I sought, among 11 crystals of space group R3m that contain arsenic, a crystal with a lattice thermal conductivity at 300 K of 8.53 W/(m K) within 0.40 W/(m K). The lattice thermal conductivity at 300 K was computed with PET-OMAD-S in UPET 0.3.1, one candidate at a time. Earlier calculations provide the Debye temperature of every candidate, and I collect them here.

\begin{tabular}{lr}
\hline
candidate & elastic Debye temperature (K) \\
\hline
In5Sb4As & 197.3 \\
AlIn4As5 & 245.9 \\
AlGa3InAs5 & 293.0 \\
AlGa2In2As5 & 274.8 \\
AlGaSbAs & 283.7 \\
Ga3In2As2P3 & 305.4 \\
AlTlAsP & 259.2 \\
Al5Sb4As & 291.4 \\
Ga5Sb4As & 244.2 \\
Al3In2As2P3 & 337.6 \\
Ga2In5As7 & 243.6 \\
\hline
\end{tabular}

Among crystals of space group R3m that contain arsenic, a higher Debye temperature has mostly gone together with a higher lattice thermal conductivity at 300 K in earlier results, and I let this guide my choice. The search starts with Al3In2As2P3. Its lattice thermal conductivity at 300 K is 17.13 W/(m K). Since the value exceeds the target, the next candidate should have a lower Debye temperature. I chose AlTlAsP (259.2 K) and obtained 15.57 W/(m K). Too high. The next choice is therefore Ga2In5As7, with a lower Debye temperature of 243.6 K. Its result is 11.32 W/(m K). The result is above the target. Moving to a lower Debye temperature, I took In5Sb4As, at 197.3 K, which gives 8.44 W/(m K). I stop here, since this crystal meets the target of 8.53 W/(m K).